## Determination of the biaxial strain in the (001) plane at which Pd4SiGe (C2/m) attains a target density

The aim was to find the biaxial strain in the (001) plane at which the density of Pd4SiGe (C2/m) reached 9.420 g/cm³ within 0.010 g/cm³. This was determined from PBEsol calculations in VASP. The grid of settings comprised -3.6, -2.4, -1.2 and 0 % only.

The initial setting was 0 %, giving 9.328 g/cm³.

Because stretching a crystal usually lowers its density, and the result up to that point was too low, −1.2 % was chosen next. It gave 9.419 g/cm³. The result met the target of 9.420 g/cm³ within the tolerance, so no further runs were made.